At what pressure does CrMoN2 (P-3m1) reach a density of 8.038 g/cm³, within 0.007 g/cm³? I worked it out with MACE-MPA-0 calculations in MACE. Keep in mind that I can only compute at 0, 2, 4 and 8 GPa.

My first run was at 0 GPa, which gives 7.888 g/cm³. At this point the value is too low. Since pressure raises the density, I moved to 4 GPa, which gave 7.963 g/cm³. The straight line through the last two results hits the target around 8.0 GPa. The closest setting is 8 GPa, and that gives 8.035 g/cm³. That meets the target within the tolerance, after three runs.